## Log: band gap of Ca2GeO4 (I4/mmm) as a function of strain along [110] under uniaxial stress

I want to find the strain along [110] under uniaxial stress at which the band gap of Ca2GeO4 (I4/mmm) reaches 2.694 eV, within 0.006 eV, using vdW-DF-cx calculations in SIESTA 5.4.2. For this, I am restricted to runs at 0, +0.5, +1 and +1.5 %.

Starting at 0 %, I get 2.760 eV. My starting point was already at the end of the range, and the result there was too high. That leaves only one direction to go, so the next run was +0.5 %, which gave 2.733 eV.

By a straight line through the last two results, the target lies at about +1.22 %. I ran the nearest setting, +1 %, and got 2.705 eV. Still short of the target after a step the right way. I tried +1.5 %, further on: 2.676 eV. The search ends here. 2.694 eV lies between what +1 % and +1.5 % give, and there is nothing available between them. Both results are outside tolerance. Closest: +1 %, 2.705 eV. Linear estimate for the target: about +1.19 %.